The task was to find a crystal with a maximum zone-centre phonon frequency without LO shift of 170.95 cm⁻¹, within 30.00 cm⁻¹, among 16 crystals that contain tin. Calculations used r2SCAN in the unnamed code, one crystal after another. For each candidate, the mean atomic mass was known in advance. The table gives it.

| candidate | mean atomic mass (u) |
|---|---|
| ZnSnP2 (I-42d) | 62 |
| SiSnP2 (I-42d) | 52 |
| SiGe2Sn3 (P3m1) | 88 |
| ZnSnSb2 (I-42d) | 107 |
| AuSn (NiAs type) | 158 |
| Si3Ge2SnN8 (Cc) | 33 |
| ZnSnN2 (I-42d) | 53 |
| GeSn (P-6m2) | 96 |
| SnS (Pnma) | 75 |
| SiSn (P6_3mc) | 73 |
| Si3Sn (R3m) | 51 |
| NiSn (NiAs type) | 89 |
| Si2GeSn3N8 (Cm) | 43 |
| ZnSnAs2 (I-42d) | 83 |
| BaSn5 (P6/mmm) | 122 |
| Cd2SiSnP4 (I-4) | 62 |

We relied on a trend seen in crystals that contain tin. Where the mean atomic mass was higher, the maximum zone-centre phonon frequency without LO shift was mostly lower. The next candidate was picked on that basis.

A first calculation on SiSnP2 gave a maximum zone-centre phonon frequency without LO shift of 482.18 cm⁻¹. Above the target. A crystal with a higher mean atomic mass was needed. We took NiSn (89 u), which gave 257.45 cm⁻¹. From the last two results, a straight line pointed to a mean atomic mass near 103 u. We took ZnSnSb2, whose mean atomic mass was 107 u. It gave 199.60 cm⁻¹. ZnSnSb2 met the target with 199.60 cm⁻¹. We stopped after three runs.